**Searching crystals of space group P-6m2 for a target Debye temperature**

The search covers 10 crystals of space group P-6m2. The goal is a Debye temperature of 689.51 K, within 20.00 K. One by one, candidates get a PET-OMat-S calculation in UPET. We already know the mean atomic mass of all candidates. Here it is.

```
candidate  mean atomic mass (u)
Cu2TeSe                      83
TaNi6Si4                     59
DyFePt4                     166
Sc2TlBi3                    154
Ti6CrSiC4                    35
VW2N3                        77
GaCu6Sn                      71
Sc2TaNbN4                    52
Ag4Pt3Ir                    151
ScCdSi                       62
```

A rule of thumb guides the next pick. In earlier results for crystals of space group P-6m2, those with a higher mean atomic mass mostly have a lower Debye temperature.

Cu2TeSe comes first. It gives 144.65 K.

Too low. Ti6CrSiC4 has a lower mean atomic mass, namely 35 u, so it comes next. It gives 686.93 K.

The result is within the tolerance of the target value. This crystal is the answer.